Finding the pressure that gives HfSi4Ge4C (R3m) a chosen lattice parameter c

In this example, the question is at which pressure the lattice parameter c of HfSi4Ge4C (R3m) reaches 51.88 Å, within 0.02 Å. To answer it, we run calculations with r2SCAN in VASP 6.6.1. For this question, the allowed settings are 0, 2.5, 5 and 7.5 GPa. A run at any other setting is not possible.

The first calculation, at 0 GPa, gives 52.18 Å.

So far the value is too high. Since pressure usually shortens the lattice parameters, the next setting should lie on the side this points to, so we try 5 GPa. It gives 51.89 Å.

Here the search is complete: 5 GPa gives 51.89 Å, which meets the target. In total, two runs were needed.